# Locating the pressure that yields a desired Fermi velocity for Al2Cu (antifluorite)

This section locates the pressure at which the calculated Fermi velocity of Al2Cu (antifluorite) equals 11.62 ×10⁵ m/s, within 0.01 ×10⁵ m/s. All runs use PBEsol in Quantum ESPRESSO 7.5. Only the settings 0, 5, 10 and 20 GPa are admissible for the calculations.

We start at 5 GPa and obtain 11.51 ×10⁵ m/s. Too low, but a single point leaves the direction open, so a second run follows at 0 GPa. It yields 11.47 ×10⁵ m/s. A straight line through the last two runs reaches the target at about 18.8 GPa. The nearest available setting, 20 GPa, gives 11.62 ×10⁵ m/s. After three runs, 20 GPa satisfies the target with a value of 11.62 ×10⁵ m/s.